# A target mean nearest-neighbour distance among crystals of four elements

Which of these 11 crystals of four elements reaches a mean nearest-neighbour distance of 2.478 Å? A miss of up to 0.020 Å is allowed. We compute the mean nearest-neighbour distance of one candidate after another, using PBEsol in VASP.

The mean atomic mass is already known for every candidate. It is listed below.

| candidate | structure | mean atomic mass (u) |
|---|---|---|
| LiAuAsCl | Pmmn | 78.57 |
| Al3NiCuRu | P3m1 | 50.71 |
| La2ScVO6 | P4/mmm | 46.97 |
| Ge4SnPb4C | R3m | 125.00 |
| KBa2Ta3O9 | P-3m1 | 66.71 |
| Sr3Cu2PbO6 | C2 | 57.76 |
| AlIn3PN3 | P3m1 | 55.55 |
| ZrHfTiN3 | C2/m | 59.93 |
| Fe2CoNi8Pt | Amm2 | 69.60 |
| HfCoPdSi2 | I-4m2 | 80.00 |
| Zn2Cd2SeS3 | P3m1 | 66.34 |

Earlier results for crystals of four elements show a pattern. Those with a higher mean atomic mass mostly have a larger mean nearest-neighbour distance. This guides our choice.

1. Our first choice is La2ScVO6. The calculation gives 2.113 Å.
2. This is below the target. Next comes LiAuAsCl, whose mean atomic mass is higher: 78.57 u. It gives 2.479 Å.

That matches 2.478 Å. The search ends after two runs.